Nb2O5 (C2/m): finding the biaxial strain in the (100) plane that gives a chosen volume per atom

I looked for the biaxial strain in the (100) plane at which Nb2O5 (C2/m) has a volume per atom of 14.13 Å³, allowing 0.02 Å³ either way, and used r2SCAN in the unnamed code for every run. The settings are limited to -1.5, -0.75, 0, +0.75 and +1.5 %, so any run has to use one of them.

My first run was at 0 %. It gave 14.02 Å³. The value so far is too low. Since stretching a crystal usually gives it more volume, I moved to +1.5 %, which gave 14.26 Å³. A straight line through the last two runs reaches the target at about +0.69 %. The nearest setting available is +0.75 %, and it gave 14.14 Å³. Since this lies within the tolerance, no further runs were needed. The search took three runs in total.